## Tuning the uniaxial stress of Ti4CN3 (Pm-3m) by strain along [110] under uniaxial stress

The task is to determine the strain along [110] under uniaxial stress that brings the uniaxial stress of Ti4CN3 (Pm-3m) to 2.937 GPa, allowing a deviation of 0.400 GPa. Each run is a PET-OMat-S calculation in UPET 0.3.1. Consider only -1, -0.5, +0.5 and +1 %, since runs at any other setting are not possible here.

The run at -0.5 % returns -2.094 GPa. With the value too low, the next setting is chosen on the side indicated by the fact that more stretching needs more tensile stress. This is +1 %, and the result is 4.040 GPa.

The line through the two most recent results meets the target at roughly +0.73 %. Rounded to an available setting, this is +0.5 %, giving 2.038 GPa. Result. Between +0.5 % and +1 % there is no further setting, and the target 2.937 GPa lies between their results. Neither is within the tolerance. The best available choice is +0.5 %, which gives 2.038 GPa. Interpolating linearly, the target corresponds to about +0.72 %.